# Which biaxial strain in the (0001) plane gives the target density for SiGe (wurtzite)

To find out which biaxial strain in the (0001) plane brought the density of SiGe (wurtzite) to 3.689 g/cm³ (within 0.009 g/cm³), I did a series of calculations in UPET 0.3.1 with PET-OMat-S. I was limited to runs at 0, +1, +2 and +3 %, so no intermediate settings were tried.

The starting point was +1 %, and the run there gave 3.745 g/cm³. With the result too high, I used the fact that stretching a crystal usually lowers its density to pick the side of the next step. +2 % gave 3.683 g/cm³. Since that was close enough to 3.689 g/cm³, no further runs were needed. For exactly 3.689 g/cm³, interpolating between the runs gave a setting of about +1.90 %.